**Share of Si replaced by In required for a chosen distance to the site's neighbours in PtSi (Pnma)**

At what share of Si replaced by In does the distance to the site's neighbours of PtSi (Pnma) reach 2.849 Å, within 0.010 Å? We answer this with SevenNet-l3i5 calculations in SevenNet 0.13.0. The settings open to us are limited to 0, 6.25, 12.5 and 25 %.

We started at 6.25 %, which gives 2.805 Å. This falls short of the target. To find the direction, a second run at 12.5 % was needed, and it gives 2.819 Å. Drawing a straight line through the last two results suggests about 25.9 %. The nearest setting we can use is 25 %, giving 2.843 Å. That is within the tolerance of the target, so the search stops here.

The table below summarises each run in turn, in the order carried out.

<table>
<tr><th>share replaced (%)</th><th>mean distance to neighbours (Å)</th></tr>
<tr><td>6.25</td><td>2.805</td></tr>
<tr><td>12.5</td><td>2.819</td></tr>
<tr><td>25</td><td>2.843</td></tr>
</table>